### The minimum direct gap of ZnCdO2 (R3m) as a function of thickness of a film with (11-20) faces, with a search for a target value

Here I determine, with PBEsol calculations in GPAW, the thickness of a film with (11-20) faces at which ZnCdO2 (R3m) has a minimum direct gap of 0.76 eV within 0.02 eV. I could only run the calculations at 5, 6.7, 8.4 and 10.1 Å.

I start at 10.1 Å, which gives 0.67 eV.

The first run uses the setting at one end of the range and gives a value that is too low. Only settings on one side remain, so 8.4 Å comes next. It gives 0.76 eV.

With this, the search is done. The result is within the tolerance, and it took two runs.